The search seeks, among 12 crystals of three elements, one with a minimum direct gap of 2.54 eV to within 0.20 eV, calculating each candidate in turn with DD-r2SCANH in VASP. Before these calculations, the structures were relaxed with r2SCAN.

Known values of mean atomic mass for the candidates are as follows.

| candidate | structure | mean atomic mass (u) |
|---|---|---|
| TaInPt | half-Heusler | 163.62 |
| Al2InSb3 | I-4m2 | 89.01 |
| SrSiO3 | cubic perovskite | 32.74 |
| NaBeP | P6_3/mmc | 20.99 |
| LuInN2 | I4_1/amd | 79.45 |
| Ca6GeO8 | Fm-3m | 29.41 |
| ScInN2 | C2/m | 46.95 |
| Al2CO | I-42d | 20.49 |
| Al2InP3 | I-4m2 | 43.62 |
| Mg5CdO6 | P4/mmm | 27.49 |
| YVO4 | I4_1/a | 33.97 |
| TaAlPt | half-Heusler | 134.34 |

Earlier results for crystals of three elements show that those with a higher mean atomic mass mostly have a smaller minimum direct gap, which guides the choice of candidates.

Mg5CdO6 is taken first and gives 5.95 eV. The value is too high. Al2InSb3 is calculated next, because its mean atomic mass of 89.01 u is higher. The result is 1.51 eV. The last two results, joined by a straight line, point to a mean atomic mass near 74.74 u. Among those left, LuInN2 at 79.45 u is closest, and it gives 2.23 eV. Since the value is too low, ScInN2 follows, with its lower mean atomic mass of 46.95 u. The result is 2.54 eV. This crystal is therefore the one sought, and the search ends.